We search 10 crystals that contain aluminium for a minimum direct gap of 1.8 eV, within 0.1 eV, calculating one candidate after another with RPBE in SIESTA 5.4.2.

Here is the mean atomic mass of every candidate, which we know beforehand.

```
candidate	structure	mean atomic mass (u)
ScAlN2	P3m1	25.0
Sc2AlInO6	R3	32.8
Al5AgSe8	F-43m	62.5
Al3SbAsP	P3m1	51.4
AlSb	wurtzite	74.4
VAlCd4O8	P2/m	46.8
AlGaO3	C2/m	28.9
Sc2AlGaO6	R3	28.3
AlAs	zinc blende	51.0
GaAlP2	R3m	39.7
```

In earlier results for crystals that contain aluminium, the minimum direct gap was mostly smaller where the mean atomic mass was higher. This tells us which candidate to try next.

The first calculation, for Sc2AlInO6, gives a minimum direct gap of 3.4 eV. Too high, which points to a higher mean atomic mass. AlAs, at 51.0 u, gives 1.7 eV. So this crystal is the one we were looking for.